# Finding a crystal with a chosen minimum direct gap among crystals that contain gallium

We search 15 crystals that contain gallium for one with a minimum direct gap of 1.11 eV, allowing 0.09 eV either way. Each candidate is calculated on its own, with PBE0@PBE in GPAW 26.7.0. A different method, PBE+D3(BJ), was used earlier to relax the crystal structures.

The mean atomic mass is already known for every candidate. Here it is:

```
candidate             mean atomic mass (u)
AlGa2B3P6 (Amm2)                        32
GaB5P2N4 (Amm2)                         20
GaIn3Te2Se2 (Cm)                       103
Ga3In9TeSe6S5 (P31m)                    84
GaS (P6_3/mmc)                          51
GaInSe2 (P3m1)                          86
GaTeCl (Pnnm)                           78
Ga3TeSe2 (Cm)                           82
AlGaCl6 (C2)                            39
Ga4TeSe2S (P2/m)                        75
GaS (R-3m)                              51
Ga4Te3S (P3m1)                          87
GaB3AsN3 (Pmm2)                         27
Ga3Se2S (Cm)                            67
GaInSe2 (P-3m1)                         86
```

We can use a trend seen in earlier results for crystals that contain gallium. Those with a higher mean atomic mass mostly have a smaller minimum direct gap, which tells us where to look.

We start with GaTeCl. Its minimum direct gap comes out as 3.63 eV. The value is above the target. We move to a higher mean atomic mass and pick GaIn3Te2Se2, with 103 u, which gives 1.16 eV. This is the one we were after, with the target of 1.11 eV met, and the search ends after two runs.